### Searching films that contain aluminium for a chosen band gap

The task is to find which of 14 films that contain aluminium comes to a band gap of 2.29 eV, allowing 0.10 eV. The candidates are calculated with PBEsol in Quantum ESPRESSO 7.5, one at a time.

From previous calculations, the mean nearest-neighbour distance is known for all of the candidates. These values are collected in the table.

| candidate | crystal structure | film | mean nearest-neighbour distance (Å) |
|---|---|---|---|
| CaAl2Si2(11-20) | P-3m1 | 4.1 Å | 2.557 |
| Sc3AlInN5(010) | Cm | 6.7 Å | 2.128 |
| Al2O3(11-20) | R3m | 9.1 Å | 1.802 |
| InAlN2(11-20) | R3m | 6.6 Å | 1.900 |
| HfAlPd(110) | half-Heusler | 4.3 Å | 2.543 |
| Al2GaInN4(010) | Cm | 6.4 Å | 1.874 |
| Al2In2BAs5(010) | Cm | 6.0 Å | 2.338 |
| Al2Pt(111) | antifluorite | 6.8 Å | 2.494 |
| Sc3Al2N5(100) | C2/m | 17.6 Å | 2.048 |
| Ti4AlCoN2(11-20) | P-6m2 | 7.3 Å | 2.129 |
| Al3Cu(110) | P4/mmm | 5.9 Å | 2.623 |
| AlGaPN(010) | Cm | 3.5 Å | 1.933 |
| AlPd(110) | CsCl type | 12.9 Å | 2.590 |
| Al2GaN3(010) | Imm2 | 9.4 Å | 1.859 |

For films that contain aluminium, previous calculations suggest that a larger mean nearest-neighbour distance usually goes together with a smaller value of the band gap. The search made use of this trend.

1. HfAlPd(110) is calculated first, with a result of 0.00 eV.
2. The value is too low. The next choice is therefore InAlN2(11-20), which has a smaller mean nearest-neighbour distance of 1.900 Å, and its result is 1.01 eV.
3. Since the result is below the target, a crystal with a smaller mean nearest-neighbour distance is chosen next. This is Al2O3(11-20), whose mean nearest-neighbour distance is 1.802 Å, and it gives 3.34 eV.
4. A linear estimate points to a mean nearest-neighbour distance of about 1.846 Å. Among the remaining crystals, Al2GaN3(010) is closest (1.859 Å). For it, 2.22 eV is found.

This matches the target of 2.29 eV within the tolerance, so the search among the crystals ends here.